Which of 13 crystals of space group I4/mmm has a density of 2.7 g/cm³, within 0.4 g/cm³? Calculations with PBEsol in GPAW answer this, one candidate at a time.

The mean atomic mass is already known for every candidate and is listed in the table below.

| candidate | mean atomic mass (u) |
|---|---|
| Ba2CaTi4PbO12 | 45.27 |
| HgPb2H6 | 69.00 |
| Cu2Pt2Te3S | 116.51 |
| RbN2 | 37.83 |
| PdIr2 | 163.62 |
| CsBrF | 77.27 |
| MnGa2Co | 63.33 |
| LuAu2B2C | 100.42 |
| Ca2BeN2 | 23.44 |
| LaAu2Si2 | 117.80 |
| LaRh2B2C | 63.06 |
| Sr4P2O | 61.20 |
| Li3Ag | 32.17 |

Previous calculations on crystals of space group I4/mmm indicate that the density is mostly higher where the mean atomic mass is higher. This relation, limited to crystals of space group I4/mmm, is used to choose the next candidate.

The search starts with Ba2CaTi4PbO12, and the result is 6.2 g/cm³. The value is above the target, and the next candidate is therefore Ca2BeN2, whose mean atomic mass of 23.44 u is lower. Its result is 2.7 g/cm³. This is the crystal that was sought, and the search ends here.